## Search among crystals of space group P6_3/mmc for a wanted minimum direct gap

The task was to find which of 12 crystals of space group P6_3/mmc had a minimum direct gap of 5.2 eV, within 0.1 eV. The minimum direct gap was calculated with G0W0@LDA in ABINIT 10.8.3 for one candidate at a time. Before these calculations, the structures were relaxed with PBE. The following table lists the mean atomic mass, already known for each candidate.

| candidate | mean atomic mass (u) |
|---|---|
| GaN | 41.87 |
| Na2S | 26.01 |
| BaS | 84.70 |
| NaLiO | 15.31 |
| AlN | 20.49 |
| Na2O | 20.66 |
| C | 12.01 |
| Si | 28.09 |
| MgO | 20.15 |
| ScN | 29.48 |
| LiGaC | 29.56 |
| PbS | 119.63 |

Among crystals of space group P6_3/mmc, earlier results indicated that the minimum direct gap was mostly smaller where the mean atomic mass was higher. The search was guided by this.

The first candidate was BaS, whose minimum direct gap came out at 4.0 eV. That was too low, so a crystal with a lower mean atomic mass came next: GaN, whose mean atomic mass was 41.87 u. It gave 2.2 eV. Against expectation from the rule of thumb, the value for GaN moved away from the target, so other factors besides mean atomic mass played a part. The search was continued. With the result too low, we chose C, whose mean atomic mass of 12.01 u was lower. Its calculation gave 6.8 eV. The last two results, joined by a straight line, suggested a mean atomic mass of about 22.40 u. The next run was therefore for Na2O, at 20.66 u, and gave 3.3 eV. A linear estimate from the last two results placed the target near a mean atomic mass of 15.96 u. The closest remaining candidate was NaLiO (15.31 u), which gave 5.3 eV. This crystal met the requirement, and no further candidates were checked.